The task: among 16 films with (11-20) faces, find one whose ionisation energy is 5.121 eV, within 0.060 eV. We run HSE06 in VASP 6.6.1 for one crystal at a time. The structures used here come from an earlier relaxation with PBEsol.

The table below lists the band gap for every candidate, taken from earlier calculations.

| candidate | crystal structure | film | band gap (eV) |
|---|---|---|---|
| YInTeSe(11-20) | R3m | 4.2 Å | 2.33 |
| HgTe(11-20) | wurtzite | 4.6 Å | 2.32 |
| In3SbAs2(11-20) | P3m1 | 8.8 Å | 1.40 |
| GaInSb2(11-20) | P3m1 | 4.5 Å | 1.90 |
| GaIn2As2P(11-20) | P3m1 | 6.2 Å | 0.98 |
| ScAgS2(11-20) | R3m | 7.4 Å | 2.78 |
| AlGaSbAs(11-20) | R3m | 12.6 Å | 1.32 |
| Pb2SeS(11-20) | P3m1 | 4.2 Å | 1.89 |
| GeTe(11-20) | R3m | 10.4 Å | 0.77 |
| Ga3SbAs2(11-20) | P3m1 | 6.2 Å | 0.70 |
| NaBiS2(11-20) | R-3m | 16.1 Å | 2.21 |
| AlInAsP(11-20) | P3m1 | 6.1 Å | 1.73 |
| Al4GaSb2P3(11-20) | R3m | 8.1 Å | 1.46 |
| MgZnSe2(11-20) | P3m1 | 8.2 Å | 3.47 |
| Mg4TeSeS2(11-20) | P3m1 | 4.2 Å | 3.95 |
| Mg2TeS(11-20) | – | 9 Å, S at the surface | 3.58 |

We can lean on earlier results for films with (11-20) faces. In those, crystals with a larger band gap mostly had a higher ionisation energy. The choice follows this trend.

First up is NaBiS2(11-20), with an ionisation energy of 5.267 eV. We are above the target. So we look for a smaller band gap. GaInSb2(11-20), at 1.90 eV, gives 5.446 eV. For GaInSb2(11-20), the value went the wrong way. The rule of thumb did not hold here. The band gap is only part of the story, so we continue. We are above the target. So we look for a smaller band gap. In3SbAs2(11-20), at 1.40 eV, gives 5.167 eV. This is the crystal we were looking for.